At which share of S replaced by Te does the band gap of Cd2SeS (R3m) come to 1.771 eV, to within 0.008 eV? Calculations with PBE0@PBE in GPAW 26.7.0 are used to answer this. The calculations start from structures that had already been relaxed at the PBEsol level. Calculations are available only at the following settings: 0, 25, 50, 75 and 100 %.

The initial setting is 0 %, and the corresponding result is 2.297 eV.

At the extreme setting used first, the value was too high. This leaves only the settings on one side to be tried. The run at 25 % gives 2.022 eV.

From the last two runs, a linear estimate puts the target at about 48 %. Of the settings available, 50 % lies closest, and there the result is 1.791 eV.

Since the value approached the target without reaching it, the next setting, 100 %, lies further in the same direction. The result is 1.651 eV.

Since the target falls between the values obtained at 50 % and 100 %, an intermediate setting, 75 %, is tried next. The result is 1.772 eV.

This value meets the target of 1.771 eV within the tolerance, which concludes the search.